At which share of In replaced by Ga does the volume per atom of In2AsN (Pmn2_1) come to 19.1 Å³? The tolerance is 0.2 Å³. To answer this, I ran SevenNet-l3i5 calculations in SevenNet. Results can be computed for 0, 25, 50, 75 and 100 %, but not for any other setting.

The first calculation is at 25 %. The result is 20.1 Å³. The first result is too high. It is not yet clear which way to go. To find out, a run at 50 % follows. It gives 19.2 Å³. This result is within the tolerance of the target. The search ends here.